# Which of the crystals of four elements has the wanted minimum direct gap

This search goes through 8 crystals of four elements to find one with a minimum direct gap of 0.30 eV within 0.02 eV. Candidates are calculated one by one using LDA (VWN) in FLEUR MaX-R8.1. Structure relaxation was done beforehand, using rev-vdW-DF2. Each candidate comes with a known mean atomic mass, listed below.

| candidate | structure | mean atomic mass (u) |
|---|---|---|
| ScGe2SbTe5 | P3m1 | 105.55 |
| ScGe2SbSe5 | P3m1 | 78.54 |
| Sc3GeSbSe7 | P3m1 | 73.50 |
| WMo3Te6Se2 | P3m1 | 116.27 |
| Ge2BiSbS5 | P3m1 | 70.70 |
| ScGe2SbS5 | P3m1 | 52.48 |
| AuBiNCl | R3m | 113.85 |
| GeBiSb3Te7 | P3m1 | 128.34 |

The choice is guided by what earlier results show for crystals of four elements: where the mean atomic mass is higher, the minimum direct gap is mostly smaller.

First we calculate GeBiSb3Te7 and get 0.15 eV.

To bring the result up, we choose AuBiNCl, whose mean atomic mass of 113.85 u is lower. Its result is 0.58 eV.

Fitting a straight line to the last two results gives a mean atomic mass of about 123.29 u. The best match left is WMo3Te6Se2 (116.27 u), which comes out at 0.31 eV.

That matches the target within the tolerance, and the search ends with this crystal.